# On the choice of share of S replaced by Se for a specified volume per atom in NaLiS2 (P3m1)

The question is at which share of S replaced by Se the volume per atom of NaLiS2 (P3m1) reaches 19.9 Å³, within 0.2 Å³. It is answered by calculations with PBE in Quantum ESPRESSO. At settings other than 0, 25, 50, 75 and 100 %, no runs could be done.

Starting at 25 %, one obtains 20.5 Å³. The result exceeds the target, and one run alone does not show which way the setting should change. A second run at 75 % gives 22.2 Å³.

A linear estimate from the last two results places the target near 7 %. The run is made at 0 %, the closest available setting, and yields 19.8 Å³. Since this value satisfies the tolerance, the search terminates after three runs.